### The pressure at which Ba3ZrTi2O9 (Pmm2) reaches a target lattice parameter a

This section looks at the lattice parameter a of Ba3ZrTi2O9 (Pmm2). We look for the pressure where it equals 4.025 Å, within 0.004 Å. All runs use PBEsol in Quantum ESPRESSO 7.5. The runs are limited to 0, 1.5, 3 and 6 GPa.

The first result, at 0 GPa, is 4.058 Å. The result was too high, so the setting had to change. From physics, pressure usually shortens the lattice parameters. This points to 1.5 GPa, which gave 4.047 Å. We moved in the right direction but did not reach the target. So we continue to 6 GPa. The result is 4.017 Å. The target lies between the results at 1.5 GPa and 6 GPa. So the next run is at 3 GPa, between the two. It gives 4.037 Å. The search ends without a match. The target is 4.025 Å. The results for 3 GPa and 6 GPa lie on either side of it, but neither is close enough. The best is 6 GPa, which gave 4.017 Å. Linear interpolation puts the target at about 4.8 GPa.